Which of the crystals of space group I4/m that contain selenium has the target elastic constant C44?

This search covers 8 crystals of space group I4/m that contain selenium. The goal is an elastic constant C44 of 20 GPa within 2 GPa, and we calculate candidates one at a time using PBEsol in the unnamed plane-wave code. From earlier calculations, the volume per atom is already known for every candidate:

| candidate | volume per atom (Å³) |
|---|---|
| Hf5Se4 | 20.55 |
| Ag4TeSe5 | 20.87 |
| Nb5Se4 | 18.38 |
| Sr5TeSe4 | 31.01 |
| Ti5Se4 | 17.52 |
| Sc5As4Se | 19.76 |
| Zr5Se4 | 21.43 |
| CdSn4Se5 | 25.62 |

Earlier results for crystals of space group I4/m that contain selenium show that those with a larger volume per atom mostly have a lower elastic constant C44, which helps choose where to look next.

To start, we calculate Hf5Se4 and get 71 GPa. The value lies above the target, and Sr5TeSe4, whose volume per atom of 31.01 Å³ is larger, is tried next. The result is 20 GPa. That fits the target of 20 GPa, so this crystal is the answer.